**Biaxial strain in the (001) plane and the electronic permittivity of SrSe (rock salt)**

We search for the biaxial strain in the (001) plane that brings the electronic permittivity of SrSe (rock salt) to 5.35 within 0.01, using PBEsol in Quantum ESPRESSO 7.5. The available runs cover 0, +1, +2 and +3 % and no settings in between.

Starting at +2 %, the result is 5.32.

That is too low, and one run does not show which way to go, so the second run uses 0 %. It gives 5.40.

From the last two runs, a linear estimate gives about +1.3 %. The closest setting is +1 %, and it gives 5.36.

This is close enough to 5.35 to meet the tolerance, so no further runs follow.